### Search of films with (001) faces for a wanted electron affinity

A crystal with an electron affinity of 1.430 eV, within 0.100 eV, was sought among 8 films with (001) faces. The electron affinity was calculated for one candidate after another with r2SCAN+rVV10 in VASP. Structural relaxation had been carried out beforehand with PBE. The band gap of each candidate is known from earlier calculations and is listed below.

```
candidate       crystal structure                   film  band gap (eV)
MgO(001)                rock salt                  8.5 Å          4.106
ZrTiO4(001)                  P2_1                 10.3 Å          3.002
TiGe2O6(001)                   C2                  5.9 Å          3.226
GeO2(001)                P4_2/mnm                  8.7 Å          0.935
Si2SO3(001)                     –  7 Å, S at the surface          3.303
MgTi2O5(001)                 Cmcm                 10.1 Å          2.624
Cs2CdF4(001)               I4/mmm                 22.3 Å          4.624
Sr2ZrHfO6(001)             P2_1/c                  8.8 Å          4.026
```

For films with (001) faces, a larger band gap has been found in earlier results to go mostly with a smaller electron affinity. The choice was guided by this.

The search was started with Cs2CdF4(001), which gave 1.239 eV.

Too low a result was obtained, and the next candidate, MgO(001), was picked for its smaller band gap of 4.106 eV. Its result is 1.433 eV.

This agrees with the target of 1.430 eV within the tolerance, and the search was concluded with this crystal. In total, two runs were made.